Finding a crystal with a given Fermi velocity among crystals of space group P3m1

Using r2SCAN in VASP 6.6.1, I calculate the Fermi velocity of 11 crystals of space group P3m1 one at a time until one reaches 3.4 ×10⁵ m/s within 0.2 ×10⁵ m/s. Before these calculations, I relaxed the crystal structures with PBE.

I start from the known mean atomic mass of the candidates, listed here.

```
candidate,mean atomic mass (u)
TiSnPbC,96.45
Co2AgRh,82.16
TiAl2Ag,52.43
CoRh,80.92
NbMoCN,53.72
TiNbN2,42.20
TaWMo,153.58
Nb2CO,53.46
VPbAsN,86.77
TiPbAsN,86.00
TaNbC,95.29
```

In earlier results for crystals of space group P3m1, the Fermi velocity was mostly higher when the mean atomic mass was higher. This guides the search.

First I calculate TiAl2Ag and get 2.4 ×10⁵ m/s. Too low, so I move to a higher mean atomic mass and pick CoRh (80.92 u). The result is 3.4 ×10⁵ m/s. With this crystal the search is complete after two runs.